### Finding a crystal with a chosen effective hole mass among crystals that contain germanium

The question is which of 12 crystals that contain germanium has an effective hole mass of 0.500 mₑ, to within 0.050 mₑ. To answer it, we calculate the effective hole mass candidate by candidate, using GLLB-SC in GPAW 26.7.0. Before these calculations, the crystal structures had been relaxed with a different method, PBE.

Here is the band gap for each candidate, as found in earlier calculations:

| candidate | structure | band gap (eV) |
|---|---|---|
| GeSiC2 | P6_3mc | 3.02 |
| MgZnSiGeN4 | P1 | 4.54 |
| SiGeSnN4 | P2_1/m | 3.00 |
| Si3GeO8 | P2/m | 5.95 |
| Ge3TeSeS | P3m1 | 0.81 |
| Si2GeC3 | P6_3mc | 3.22 |
| Sc2GeS4 | I-4m2 | 0.99 |
| MgZnGeSnN4 | P1 | 2.36 |
| Si9Ge | I-4 | 1.06 |
| ZrPtGe | half-Heusler | 1.49 |
| GeSiC2 | P-4m2 | 2.59 |
| HfGePb2N4 | Cm | 3.33 |

We can use a trend seen in earlier results for crystals that contain germanium. Those with a larger band gap mostly have a larger effective hole mass, which tells us where to look. For MgZnSiGeN4, the first one we try, the effective hole mass is 1.400 mₑ. Too high. So we look for a smaller band gap and choose MgZnGeSnN4, at 2.36 eV. Its result is 0.523 mₑ. MgZnGeSnN4 meets the target with 0.523 mₑ, after two runs.